Task: find the pressure that gave Mg2Ge (antifluorite) a Young's modulus of 114.90 GPa, to within 1.00 GPa. The calculations were done with PBEsol in Quantum ESPRESSO 7.5. Runs could be carried out only at 0, 1.5, 3 and 4.5 GPa, so the search was restricted to these settings.

The first run, at 0 GPa, gave 100.98 GPa.

With the first run at the end of the available range and its result too low, every remaining candidate lay on one side. We took 3 GPa next and obtained 114.38 GPa.

This fell within the tolerance, so the search was complete after two runs.